We now ask which of 11 crystals that contain titanium has a formation energy of -0.413 eV/atom, within 0.100 eV/atom. The formation energy is calculated with r2SCAN in VASP 6.6.1, one candidate at a time.

The following table gives the volume per atom for each candidate, as obtained in earlier calculations.

| candidate | volume per atom (Å³) |
|---|---|
| Ti2NbCo8Cu (Pmm2) | 11.733 |
| HfTi2V2N5 (R-3m) | 9.613 |
| Hf3Ti2Si3 (P6_3/mcm) | 16.911 |
| HfTiNbWO8 (Pm) | 11.518 |
| TiAlPt (P6_3/mmc) | 15.252 |
| TiGeO4 (Cmmm) | 9.962 |
| Ti2SiGe (Pmc2_1) | 15.346 |
| ZrTi6N7 (C2/m) | 9.926 |
| TiMo (Cmmm) | 15.857 |
| TiSi2GeO8 (P-1) | 8.813 |
| Mg4TiSnO8 (P2/m) | 10.627 |

In earlier results for crystals that contain titanium, crystals whose volume per atom is larger mostly have a formation energy that is higher. This gives us a reasonable order in which to try the candidates. For TiMo, the first crystal we calculate, the formation energy is -0.071 eV/atom. The result is above the target. We therefore choose a candidate with a smaller volume per atom, namely TiAlPt at 15.252 Å³, and obtain -0.995 eV/atom. This is too low, so we turn to a crystal with a larger volume per atom: Ti2SiGe, whose volume per atom is 15.346 Å³. It gives -0.705 eV/atom. At this point the search has found no crystal that fits. The wanted volume per atom should lie between 15.346 Å³ and 15.857 Å³, as the results and the guiding rule indicate, and no candidate left to try lies in that range. Across three runs, the closest value was -0.705 eV/atom, for Ti2SiGe.